# The biaxial strain in its plane required for a chosen mean nearest-neighbour distance in TiTe2 (single layer)

In this exercise, the biaxial strain in its plane is varied until the mean nearest-neighbour distance of TiTe2 (single layer) equals 2.7944 Å within 0.0010 Å. The values are calculated with PBE using GPAW. Only the settings 0, +1.2, +2.4 and +3.6 % may be used for runs. Intermediate values are not accessible.

At 0 %, the initial run gives 2.7782 Å. As the value found so far is too low and stretching a crystal usually moves its atoms apart, the search continues with +1.2 %. The result at this setting is 2.7859 Å.

A linear estimate from the last two results places the target near +2.5 %. We therefore run at +2.4 %, the nearest setting available, and obtain 2.7942 Å. This lies within the tolerance of the target, and the search ends here after three runs.